Goal: a maximum atomic spin moment of 2.690 μB (tolerance 0.005 μB) for Fe5Co3Pt2 (P4/mmm), by adjusting the biaxial strain in the (001) plane. Method: LDA in FLEUR. I took the structures from an earlier relaxation at the PBEsol level. Calculations can be carried out at -3, -2, -1 and 0 % and at no other setting.

The first run, at 0 %, gave 2.756 μB. I started at the end of the available range and got a value that was too high. That leaves only the settings on one side, and I continued with -2 %, which gave 2.690 μB. The result lies within the tolerance of the target, so no further runs are needed.